Using UPET 0.3.1 at the PET-MAD-S 1.6 level, I search for the strain along [111] under uniaxial stress that brings the volume per atom of Hf4BC3 (Pm-3m) to 12.93 Å³, with a tolerance of 0.01 Å³. For this question I was limited to 0, +0.8, +1.6 and +2.4 %.

At 0 %, the first calculation yields 12.83 Å³. At this point my result was too low. It is known that stretching a crystal usually gives it more volume, so the next setting I chose was +0.8 %, and it yielded 12.89 Å³. The last two runs, joined by a straight line, put the target at roughly +1.33 %. At +1.6 %, the nearest available setting, I find 12.95 Å³. Neither +0.8 % nor +1.6 % reaches 12.93 Å³ within the tolerance, although these neighbouring settings enclose it. I therefore report +1.6 %, whose result of 12.95 Å³ is the closest. From a linear interpolation between the two results, the target would be met at about +1.33 %.

For completeness, I list every run in the sequence in which it was carried out.

| strain (%) | volume per atom (Å³) |
|---|---|
| 0 | 12.83 |
| 0.8 | 12.89 |
| 1.6 | 12.95 |